## The mean nearest-neighbour distance of CuPt3 (Pmmm) as a function of strain along [001] under uniaxial stress

Calculations with MACE-MPA-0, done in MACE, are used to find the strain along [001] under uniaxial stress at which the mean nearest-neighbour distance of CuPt3 (Pmmm) comes to 2.6832 Å, within a tolerance of 0.0060 Å. For reference, the available settings are -2.4, -1.2, 0, +1.2 and +2.4 %, and no others.

The search starts at 0 %, with a result of 2.6989 Å.

It is known that stretching a crystal usually moves its atoms apart. With the current value too high, the next setting to try is -2.4 %, which yields 2.6420 Å.

A linear estimate based on the two most recent runs points to about -0.7 %. Running at the nearest setting, -1.2 %, gives 2.6708 Å.

No setting meets the target of 2.6832 Å. The neighbouring settings -1.2 % and 0 % give results on either side of it, and both fall outside the tolerance. Of these, -1.2 % comes closest at 2.6708 Å. Interpolating linearly, the target would be reached at about -0.7 %.